To find the share of Si replaced by Ge that brings the distance to the site's neighbours of ZrTiPd2Si4 (Pm) to 2.71 Å (within 0.01 Å), a series of PBEsol calculations was run in VASP 6.6.1. Only the following settings can be checked: 0, 6.25, 12.5 and 25 %.

The first run, at 6.25 %, gives 2.68 Å.

Too low. With only one point the direction is unclear, so 12.5 % was tried next, giving 2.69 Å.

Drawing a straight line through the last two results puts the target near 25.0 %. At 25 %, the nearest setting available, the result is 2.71 Å.

The result meets the target (2.71 Å) within tolerance. Search complete.